For GeO2 (rutile), the thickness of a film with (100) faces is varied until the electron affinity comes to 6.01 eV within 0.01 eV, with each run calculated by r2SCAN in VASP. Runs are possible only at the following settings: 4.4, 6.6, 8.9 and 11.1 Å.

A first run at 6.6 Å comes out at 5.87 eV. That is too low, and one run does not show which way to go, so a second run follows at 11.1 Å. It gives 6.01 eV. Being within the tolerance, this result concludes the search.